## A crystal with a chosen band gap among crystals of space group Cm

The question is which of 10 crystals of space group Cm reaches a band gap of 0.232 eV, within 0.050 eV. Each candidate is calculated in turn, with LDA in GPAW. The crystal structures were relaxed beforehand with r2SCAN, a different method.

The table gives the known mean atomic mass of each candidate.

<table>
<tr><th>candidate</th><th>mean atomic mass (u)</th></tr>
<tr><td>SiGe9Sn2</td><td>76.6</td></tr>
<tr><td>ZnCdO2</td><td>52.4</td></tr>
<tr><td>Al5InP6</td><td>36.3</td></tr>
<tr><td>GaAlN2</td><td>31.2</td></tr>
<tr><td>Ti4TeSe2S5</td><td>53.1</td></tr>
<tr><td>Ga5InSb4As2</td><td>91.7</td></tr>
<tr><td>Cd4TeSeS2</td><td>90.0</td></tr>
<tr><td>In4Cu5Sn</td><td>89.6</td></tr>
<tr><td>MgSnS3</td><td>47.8</td></tr>
<tr><td>Pb2Sb2Te3S2</td><td>122.8</td></tr>
</table>

For crystals of space group Cm, earlier results link mean atomic mass and band gap. A higher mean atomic mass mostly comes with a smaller band gap. The choice below follows this. First candidate: GaAlN2. Its band gap comes out at 3.127 eV. Above the target. Next candidate: Pb2Sb2Te3S2, with a higher mean atomic mass of 122.8 u. Result: 0.252 eV. This crystal is the one sought. The search ends.